# Finding a crystal with a given Fermi velocity among crystals that contain silver

The question is which of 11 crystals that contain silver has a Fermi velocity of 11.91 ×10⁵ m/s, within 0.30 ×10⁵ m/s. It is answered by calculating the Fermi velocity of the candidates one by one, with PBE+D3(BJ) in VASP. The mean atomic mass of each candidate is already known and is listed in the following table.

| candidate | structure | mean atomic mass (u) |
|---|---|---|
| AgSe3 | P4/mmm | 86.20 |
| GaAgO2 | P4/mmm | 52.40 |
| GaAgSeO | Pmm2 | 68.14 |
| Al3Ag | P-3m1 | 47.20 |
| AlAgTe2 | Amm2 | 97.51 |
| InAg | WC type | 111.34 |
| LiAg | CsCl type | 57.41 |
| AgAu3 | P-3m1 | 174.69 |
| InAgNF | P3m1 | 63.92 |
| LiAg2Bi | Heusler | 107.92 |
| InAg | P4/mmm | 111.34 |

In earlier results for crystals that contain silver, crystals with a higher mean atomic mass mostly showed a higher Fermi velocity. Candidates are therefore picked with this trend in mind.

A value of 3.58 ×10⁵ m/s is obtained for InAgNF, the first candidate. The result lies below the target. For this reason AgAu3 is taken next, as its mean atomic mass is higher (174.69 u). A value of 12.70 ×10⁵ m/s is obtained. The value is too high. The next candidate is therefore InAg (WC type), whose mean atomic mass of 111.34 u is lower, and 11.72 ×10⁵ m/s is found for it. The target, 11.91 ×10⁵ m/s, is met within the tolerance, so the search ends with this crystal after three runs.